Strain along [010] under uniaxial stress as a handle on the band gap of ZnSiO3 (Imm2)

At which strain along [010] under uniaxial stress does the band gap of ZnSiO3 (Imm2) come to 2.53 eV, within 0.01 eV? Calculations with PBE in VASP answer this. Runs can only be set up at the following settings: -3, -2, -1 and 0 %.

The first run, at 0 %, gives 2.30 eV. Since the starting setting was an extreme one and its result came out too low, the search can only move in one direction. Trying -2 % gives 2.46 eV. A straight line through the last two runs reaches the target at about -2.9 %. The nearest available setting is -3 %, which gives 2.54 eV. At -3 %, with 2.54 eV, the target of 2.53 eV is met. The search took three runs.